Target: a band gap of 1.80 eV, within 0.09 eV. Candidates: 11 crystals that contain tin. Each is calculated in turn with WC, using Quantum ESPRESSO 7.5. Before these calculations, each structure was relaxed with PBEsol.

Already known for every candidate is its mean atomic mass:

| candidate | structure | mean atomic mass (u) |
|---|---|---|
| Hf5CuSn3 | P6_3/mcm | 146 |
| Zr2TiSn3O9 | Amm2 | 49 |
| Ca2HfSnO6 | Amm2 | 47 |
| HfSiGeSnO8 | Imm2 | 44 |
| ZrSiGeSnO8 | Pm | 37 |
| Cs2GeSnBr6 | P4/mmm | 94 |
| Cs2GeSnBr4Cl2 | Pmmm | 85 |
| SnSiO4 | Cmmm | 35 |
| Si2SnPbC2 | P3m1 | 68 |
| SrTiSnPbO6 | P4mm | 56 |
| HfSnPb2O6 | Pmm2 | 81 |

Since earlier results for crystals that contain tin mostly pair a higher mean atomic mass with a smaller band gap, the search is guided by the mean atomic mass. The first candidate is Ca2HfSnO6. Its band gap comes out as 3.23 eV. Too high, so next a crystal with a higher mean atomic mass: Cs2GeSnBr4Cl2, at 85 u. It gives 0.00 eV. A straight line through the last two results puts the target at a mean atomic mass of about 64 u. Of those left, Si2SnPbC2 (68 u) is nearest and gives 0.00 eV. To raise the result, the next crystal has a lower mean atomic mass: Zr2TiSn3O9, 49 u, giving 1.94 eV. Since the value is too high, the next candidate has a higher mean atomic mass: SrTiSnPbO6, with 56 u. Result: 1.77 eV. This matches the target of 1.80 eV, so this crystal is the one sought. The search ends after five runs.